In this protocol the density of 10 crystals of three elements is calculated one crystal after the other with MACE-MPA-0 in MACE until one of them reaches 3.6 g/cm³ within 0.3 g/cm³. The following table lists the mean atomic mass of each candidate, which is already known.

```
candidate	structure	mean atomic mass (u)
Mg2TeSe	I-42d	63.8
Ga3InTe4	I422	104.3
HfNbSi2	Pmmm	81.9
HgGeO3	R-3c	64.2
NbCrN2	R-3m	43.2
HfRu2Sn	Heusler	124.8
La2Al8Ru	P4/mmm	54.1
Si8GeSn	R3m	41.6
Sc3AlN4	Imm2	27.2
CoNi2Pd3	Amm2	82.6
```

Since earlier results for crystals of three elements show a higher density mostly accompanying a higher mean atomic mass, this relation serves as a guide in the search.

The first candidate is Ga3InTe4, for which the density comes out as 5.8 g/cm³. Since the result lies above the target, we turn to a crystal with a lower mean atomic mass, namely CoNi2Pd3 at 82.6 u. It gives 10.2 g/cm³. With CoNi2Pd3 the value moved in the wrong direction, so the mean atomic mass alone does not decide the result. Nevertheless, the search is continued. To bring the value down toward the target, a crystal with a lower mean atomic mass is chosen next: Sc3AlN4, at 27.2 u, which gives 3.6 g/cm³. That agrees with the target of 3.6 g/cm³ closely enough, so this is the crystal in question, and the search stops.